### Which biaxial strain in the (0001) plane gives Al5As3P2 (R3m) the wanted mean nearest-neighbour distance

We search for the biaxial strain in the (0001) plane that brings the mean nearest-neighbour distance of Al5As3P2 (R3m) to 2.3942 Å, allowing 0.0008 Å, using GFN1-xTB in tblite. We can run the calculation at -1, -0.5, 0, +0.5 and +1 %, but not at any other setting.

At -1 %, the first result is 2.3819 Å.

So far the result is too low. It is known that stretching a crystal usually moves its atoms apart. This points to 0 % as the next setting, which yields 2.3906 Å.

A linear estimate from the last two runs puts the target near +0.41 %. We run at +0.5 %, the closest available setting, and obtain 2.3940 Å.

That meets the target of 2.3942 Å within the tolerance. The search ends after three runs.